Take NaTaN2 (R-3m). We change its pressure until the change in volume per atom is -6.08 %, within 0.20 %. The calculations are r2SCAN, done in VASP. There are runs at 2.5, 5, 7.5 and 10 GPa. Those are the only settings we can use.

First try: 7.5 GPa. That gives -4.75 %. That is too high. One run does not tell us which way to go, so we try 10 GPa. It gives -6.08 %. This is close enough to -6.08 %. We are done, after two runs.